Which share of Se replaced by Te gives Bi2Sb2Se3S3 (Cm) a density of 6.378 g/cm³? A deviation of up to 0.020 g/cm³ is accepted. The density is calculated with PBE+D3(BJ) in VASP 6.6.1. Runs are possible only at 0, 33.3, 50, 83.3 and 100 %.

Start at 33.3 %. This gives 6.484 g/cm³. The value is too high. One run cannot tell the direction. We try 83.3 % next and get 6.631 g/cm³. The direction was wrong. We turn to 0 %, on the other side, which gives 6.378 g/cm³. Close enough to the target of 6.378 g/cm³. The search ends after three runs.